**Selecting among crystals that contain lead by band gap**

Using HSE03 in the unnamed plane-wave code, we calculate the band gap of 14 crystals that contain lead one by one until a value of 1.220 eV, within 0.100 eV, is found. Structural relaxation had been carried out with PBEsol before the present calculations. The table below gives the known mean atomic mass for every candidate.

| candidate | mean atomic mass (u) |
|---|---|
| Ge2SnPbSe4 (P4/mmm) | 98.38 |
| Pb5Te2Se2S (R3m) | 148.12 |
| Pb4TeSe2S (P3m1) | 143.30 |
| ZrTiPb2O6 (Fm-3m) | 64.95 |
| Ba2SrTi4PbO12 (I4/mmm) | 47.65 |
| BaSrZrPbO6 (Pmmm) | 61.94 |
| SnPbSeS (P2/m) | 109.24 |
| SrZrTiPbO6 (Pmm2) | 52.99 |
| TiSnPb2O6 (Fm-3m) | 67.70 |
| Ru2SnPb3O9 (P4/mmm) | 72.43 |
| Pb2Bi2Te5 (Cm) | 163.37 |
| ZrTiPb2O6 (Pmm2) | 64.95 |
| Zr2SnPbO6 (P4/mmm) | 60.44 |
| SrTi2PbO6 (P4/mmm) | 48.65 |

Earlier results for crystals that contain lead show that those with a higher mean atomic mass mostly have a smaller band gap. This guides the choice of candidates.

The first candidate is Pb2Bi2Te5, with a calculated band gap of 0.284 eV.

The value is too low. We therefore turn to Pb4TeSe2S, whose mean atomic mass is lower at 143.30 u, and obtain 1.275 eV.

The search is thus complete after two runs, with this crystal as the result.